## A crystal with a target work function from a set of films with (0001) faces

We screen 11 films with (0001) faces for a work function of 3.95 eV, within 0.04 eV, calculating one candidate after another with PBEsol in VASP 6.6.1.

From earlier calculations, the candidates have the following mean nearest-neighbour distances.

```
candidate       crystal structure                     film  mean nearest-neighbour distance (Å)
InC(0001)                P6_3/mmc                    5.0 Å                                2.217
Zr3C2(0001)                  R-3c                   10.7 Å                                2.250
Ga3Pt2(0001)                    –  10 Å, Ga at the surface                                2.564
YAl3(0001)               P6_3/mmc                    4.6 Å                                2.752
LiFe6Ge4(0001)               R-3m                   12.7 Å                                2.431
AlCo2(0001)                     –   7 Å, Co at the surface                                2.421
CrSi2(0001)                P6_222                   10.5 Å                                2.388
LiAu2Hg(0001)                   –   7 Å, Au at the surface                                2.771
Pb(0001)                        –  15 Å, Pb at the surface                                3.428
VSi2(0001)                 P6_222                    4.2 Å                                2.427
MgCd3(0001)              P6_3/mmc                    5.0 Å                                3.067
```

The choice is guided by earlier results for films with (0001) faces: where the mean nearest-neighbour distance is larger, the work function is mostly smaller. First, VSi2(0001) is calculated: 4.38 eV. The result is too high. Next is YAl3(0001), whose mean nearest-neighbour distance is larger (2.752 Å), giving 3.67 eV. A linear estimate from the last two results gives a mean nearest-neighbour distance of about 2.624 Å. The closest remaining candidate, Ga3Pt2(0001) at 2.564 Å, yields 4.30 eV. Of the values computed in three runs, the one for YAl3(0001) (3.67 eV) came closest. By those results and the search rule, the wanted crystal should have a mean nearest-neighbour distance between 2.564 Å and 2.752 Å. No untried candidate falls there, so the search ends without a result.